Which of 8 crystals of three elements reaches a refractive index of 2.72, within 0.04? We compute candidates one by one using PBEsol in VASP. Earlier calculations supply the band gap of the candidates. They appear in the following table.

```
candidate,structure,band gap (eV)
ScGaN2,R3m,2.16
InAsO3,R3m,2.58
CeHf3O8,Pm-3m,2.14
KNaS,Pnma,2.54
Cs2BrCl,P-3m1,4.43
Li3TaS4,P-43m,3.17
AlAgS2,P6_3/mmc,1.56
Mg2SnF6,P-62m,3.86
```

The choice follows a trend from earlier results: in crystals of three elements, the band gap and refractive index mostly move in opposite directions, so a larger band gap points to a lower refractive index.

Cs2BrCl goes first, with a refractive index of 1.61.

The result lies below the target. Next is CeHf3O8, whose band gap is smaller (2.14 eV), and it yields 2.44.

That is too low, so we move to a crystal with a smaller band gap: AlAgS2, at 1.56 eV. It gives 2.70.

This is the crystal we want, and the search ends.